We wish to determine the pressure that brings the band gap of GaBAs2 (R3m) to 0.143 eV, to within 0.020 eV. The calculations are made in SIESTA 5.4.2 with LDA. The available settings are limited to 0, 3, 6 and 12 GPa, and the answer must be sought among these.

To begin with, we try 0 GPa, and the result is 0.493 eV. Since the first run sat at the edge of the available settings and its value was too high, the remaining settings all lie on one side. Of these, 3 GPa is tried next and gives 0.395 eV. Assuming a straight line through the two most recent points, we expect the target at about 10.7 GPa. The run at 12 GPa, the nearest available setting, gives 0.149 eV. The value agrees with the target of 0.143 eV within the tolerance, which concludes the search after three runs.